Searching crystals that contain tin for a target estimated Vickers hardness

We calculate the estimated Vickers hardness of 13 crystals that contain tin with r2SCAN in VASP 6.6.1, one candidate at a time, until one comes within 0.30 GPa of 7.24 GPa.

The table below lists the volume per atom of each candidate, taken from earlier calculations.

| candidate | structure | volume per atom (Å³) |
|---|---|---|
| Si7Sn | Amm2 | 21.7 |
| SiSn | wurtzite | 27.2 |
| Si5GeSn2 | Amm2 | 23.7 |
| Ge7Sn | P-43m | 24.4 |
| SiSn3 | P-4m2 | 31.2 |
| SnC | P6_3mc | 16.1 |
| SiSn2N4 | spinel | 11.4 |
| Si7Sn | P-43m | 21.7 |
| Si2Sn | I-4m2 | 24.6 |
| SiSn | P-6m2 | 27.1 |
| Si3Sn | C2/m | 23.3 |
| Si5Sn | P3m1 | 22.3 |
| SiSn | zinc blende | 27.2 |

Previous results for crystals that contain tin show estimated Vickers hardness mostly decreasing as volume per atom increases, so the candidates are chosen with that in mind.

We start with Si7Sn (P-43m), which gives 9.09 GPa. We need to come down, so we try Si5GeSn2, whose volume per atom of 23.7 Å³ is larger. The calculation gives 7.80 GPa. Drawing a straight line through the two latest results, we expect the target near a volume per atom of 24.6 Å³. The closest remaining candidate is Si2Sn (24.6 Å³), which gives 7.35 GPa. That matches 7.24 GPa within the tolerance, so this crystal is the one, found after three runs.